### Crystals that contain calcium screened by bulk modulus

The question was which of 15 crystals that contain calcium had a bulk modulus of 134.9 GPa, within 6.0 GPa. It was answered by r2SCAN+rVV10 calculations in the unnamed code, one candidate after another. The table below lists the mean nearest-neighbour distance of the candidates, taken from earlier calculations.

| candidate | structure | mean nearest-neighbour distance (Å) |
|---|---|---|
| Ca2SnO4 | Pbam | 2.1491 |
| Ca4SnPbO8 | P2/m | 2.1817 |
| CaPd5 | P6/mmm | 2.7165 |
| Ca2PbO4 | Pbam | 2.2150 |
| CaPd5Se | P4/mmm | 2.6256 |
| CaZr2PbO6 | Cmmm | 2.1804 |
| SrCaZr2O6 | Cmmm | 2.1738 |
| CaBe3O4 | I-42m | 1.7322 |
| CaTiO3 | cubic perovskite | 2.0810 |
| CaHfAl2O6 | P4/mmm | 1.9581 |
| Ca4Sb2O | I4/mmm | 2.6710 |
| CaPb3I8 | P-3m1 | 3.1782 |
| Ca2ZrTiO6 | P4/mmm | 2.1196 |
| Ca4P2O | I4/mmm | 2.5170 |
| Ca4Bi2O | I4/mmm | 2.6970 |

Earlier results for crystals that contain calcium showed that those with a larger mean nearest-neighbour distance mostly had a lower bulk modulus. This guided the choice of candidates.

1. The search began with CaPb3I8, whose bulk modulus came out as 14.2 GPa.
2. Since the value was too low, Ca4P2O was calculated next, as its mean nearest-neighbour distance of 2.5170 Å was smaller. The result was 68.5 GPa.
3. Being too low, this pointed to a crystal with a smaller mean nearest-neighbour distance. The choice was CaTiO3, with 2.0810 Å, and it gave 198.8 GPa.
4. A linear estimate from the last two results placed the target near a mean nearest-neighbour distance of 2.2948 Å. The closest remaining candidate was Ca2PbO4, at 2.2150 Å, which gave 121.6 GPa.
5. The straight line through the two latest results met the target at a mean nearest-neighbour distance of about 2.1919 Å, and Ca4SnPbO8, at 2.1817 Å, was the nearest candidate left. It gave 128.5 GPa.
6. To raise the value, a smaller mean nearest-neighbour distance was needed. Ca2SnO4, with a mean nearest-neighbour distance of 2.1491 Å, came next and gave 136.1 GPa.

This crystal satisfied the target within the tolerance, and no further candidates were checked.